The task: find among 9 crystals that contain aluminium one whose elastic constant C33 is 142.88 GPa, within 7.00 GPa. I worked through the candidates one at a time with MACE-MPA-0 in MACE 0.3.16. Here is the formation energy of each candidate, as found in earlier calculations.

| candidate | structure | formation energy (eV/atom) |
|---|---|---|
| AlGa4N5 | I-4 | -0.712 |
| TiAlCuAg | P4mm | -0.180 |
| AlGa3SbP3 | P3m1 | -0.318 |
| Sr3Al2O6 | I4/mmm | -3.039 |
| Hf2AlC | P6_3/mmc | -0.744 |
| AlGaB2As4 | P-42m | -0.015 |
| Al7As3P4 | R3m | -0.561 |
| AlSbP2 | R3m | -0.120 |
| NaAlH4 | I-4m2 | -0.140 |

In earlier results for crystals that contain aluminium, a higher formation energy is mostly paired with a lower elastic constant C33. I used that pattern to decide which candidate to try.

I began with Al7As3P4 and got 166.00 GPa. Since the value is too high, I chose AlGa3SbP3, with a formation energy of -0.318 eV/atom, which is higher. The result is 153.44 GPa. The linear estimate from the last two results is a formation energy of about -0.114 eV/atom. AlSbP2, with -0.120 eV/atom, is nearest among those left and gives 31.55 GPa. Fitting a straight line to the last two results suggests a formation energy of about -0.301 eV/atom. The nearest remaining candidate, TiAlCuAg with -0.180 eV/atom, gives 145.79 GPa. That meets the target of 142.88 GPa, so this crystal is the one.